Which pressure brings the density of Si2Ge5C3 (Cm) to 5.57 g/cm³, within 0.03 g/cm³? r2SCAN calculations in VASP are made at several settings to find out. Runs are available only at 0, 4, 8 and 12 GPa.

The search starts at 0 GPa, which gives 5.37 g/cm³.
So far the value was too low. The next setting, 8 GPa, lies on the side indicated by the fact that pressure raises the density. Its result was 5.73 g/cm³.
A linear estimate from the last two results puts the target near 4.4 GPa. The closest setting is 4 GPa, which gives 5.56 g/cm³.
This meets the target of 5.57 g/cm³ within the tolerance, and the search stops after three runs.